Finding the biaxial strain in the (0001) plane that gives Ti4C3N (R-3m) the wanted volume per atom

Using MACE-MPA-0 in MACE, we looked for the biaxial strain in the (0001) plane at which the volume per atom of Ti4C3N (R-3m) comes to 9.838 Å³, allowing a deviation of 0.020 Å³. The available runs are restricted to -2.25, -1.5, -0.75 and 0 %, and intermediate settings were not computed.

A first calculation at 0 % yields 10.039 Å³. Given that stretching a crystal usually gives it more volume, a value that is too high points toward −1.5 %, and the run there gave 9.832 Å³. The result falls within the tolerance, so no further runs are needed. In total the search took two runs. Between the runs, an interpolation places the exact value of 9.838 Å³ at roughly −1.457 %.